Selection of crystals of space group Immm by band gap

Among 11 crystals of space group Immm, one with a band gap of 2.33 eV, within 0.10 eV, was sought. Candidates were calculated one after another with PBE, using FLEUR MaX-R8.1. The calculations used structures previously relaxed with PBEsol. The candidates are listed below with their known mean atomic mass.

```
candidate	mean atomic mass (u)
Mg2SnS3	44
Sc3Al2N5	26
NbPSe	68
HfTiGe2O8	42
SiGe3O8	31
Si3GeO8	24
HfTaB4	67
Ti2VC3	30
NiIr2Si6	68
Mg2ZnO3	27
SiGeSn2O8	39
```

Earlier results for crystals of space group Immm showed that those with a higher mean atomic mass mostly had a smaller band gap, and this guided the choice of candidates.

First, Si3GeO8 was taken, giving a band gap of 3.87 eV.

The value lay above the target, so Mg2SnS3, with a higher mean atomic mass (44 u), followed. It gave 0.91 eV.

Drawing a straight line through the previous two results pointed to a mean atomic mass of about 34 u. Among those left, SiGe3O8 (31 u) was closest. Its result was 2.32 eV.

This was the crystal sought, and the search ended after three runs.